Among 9 crystals that contain thallium, we look for one with a density of states near the Fermi level of 0.657 states/eV per atom, within 0.020 states/eV per atom, calculating the density of states near the Fermi level with r2SCAN in the unnamed code for one candidate at a time. The geometries used throughout were relaxed beforehand with PBE, a different method from the one used for the properties. The table below gives the mean atomic mass of each candidate, which is known beforehand.

| candidate | structure | mean atomic mass (u) |
|---|---|---|
| La3Ga2TlPd3 | P-6 | 119.98 |
| La3Ga2In3Tl | P-6 | 122.78 |
| ErTlTeSe | R3m | 144.55 |
| TlPt5Pb | P4/mmm | 198.14 |
| GaTlCo4Re2 | R-3m | 110.28 |
| Mn2GaTlCo4 | R-3m | 77.46 |
| La3Ga2TlPb3 | P3 | 153.57 |
| Al2Tl2CoAu | R-3m | 119.77 |
| NaTl | Fd-3m | 113.69 |

Earlier work on crystals that contain thallium shows that their mean atomic mass and density of states near the Fermi level mostly move in opposite directions: a higher mean atomic mass tends to mean a lower density of states near the Fermi level. This informs our choice.

For ErTlTeSe, the first candidate, we obtain 0.199 states/eV per atom. Being below the target, this calls for a candidate with a lower mean atomic mass. Mn2GaTlCo4, at 77.46 u, gives 0.896 states/eV per atom. From a linear estimate based on the last two results, the target corresponds to a mean atomic mass near 100.47 u. The closest remaining candidate is GaTlCo4Re2 (110.28 u), which yields 0.927 states/eV per atom. Against expectation, the value for GaTlCo4Re2 moved away from the target, so the mean atomic mass is only part of the picture. We continue nonetheless. Being above the target, this calls for a candidate with a higher mean atomic mass. La3Ga2TlPd3, at 119.98 u, gives 0.646 states/eV per atom. La3Ga2TlPd3 gives 0.646 states/eV per atom, close enough to 0.657 states/eV per atom, and is the answer after four runs.